Goal: a band gap of 2.19 eV for BaSrTi2O6 (P4mm), within 0.01 eV, by adjusting the biaxial strain in the (001) plane. All runs use r2SCAN in the unnamed plane-wave code. In this workflow I am limited to the settings -1.6, -0.8, 0, +0.8 and +1.6 %.

At 0 %, the first calculation yields 2.25 eV. This is too high. To learn which way to move, I run a second point at −0.8 %, which gives 2.27 eV.

A linear estimate from the last two runs puts the target near +2.40 %, so I run at +1.6 %, the closest setting available. It gives 2.19 eV. With that, the target is met and no further runs are needed.